**Pressure and the lattice parameter a of ZrSnSe2S2 (P-4)**

At which pressure does the lattice parameter a of ZrSnSe2S2 (P-4) reach 5.77 Å, within 0.07 Å? r2SCAN calculations in VASP 6.6.1 answer this. The answer is limited to the computed settings, which are 0, 1.5, 3, 4.5 and 6 GPa.

The search begins at 0 GPa with a result of 5.94 Å.

The current result is too high, and pressure usually shortens the lattice parameters. The search therefore moves to 1.5 GPa. This gives 5.61 Å.

The target of 5.77 Å lies between the results for 0 GPa and 1.5 GPa, which are neighbouring settings, but neither result is within the tolerance. The closest is 1.5 GPa, with 5.61 Å. A straight line between the two results reaches the target at about 0.8 GPa.